Target: shear modulus equal to 14.70 GPa within 3.00 GPa, among 9 crystals that contain germanium. Method MACE-MPA-0, code MACE, one candidate per run. For reference, here is the formation energy of every candidate, taken from earlier calculations:

| candidate | formation energy (eV/atom) |
|---|---|
| PdPt3SiGe (Pmma) | −0.4174 |
| Si3GeC2 (I-4m2) | 0.0429 |
| CaMgGe4O10 (P1) | −2.1462 |
| TiTaGe2 (Immm) | −0.2933 |
| TaGaGeC (P3m1) | 0.2019 |
| Mg4Si2GeSnN8 (P1) | −0.8616 |
| Ti2GeSnO8 (Cmm2) | −2.4495 |
| GeSeS (I2_12_12_1) | −0.2905 |
| HfTiSiGe (P2_1/m) | −0.7055 |

For crystals that contain germanium, previous results show a trend: higher formation energy, mostly lower shear modulus. The choice of candidates follows it.

Starting with PdPt3SiGe, the shear modulus comes out as 19.54 GPa.

Since the value is too high, a higher formation energy is needed. GeSeS, with −0.2905 eV/atom, gives 12.93 GPa.

That is close enough to 14.70 GPa to be within the tolerance, so this crystal is the one sought.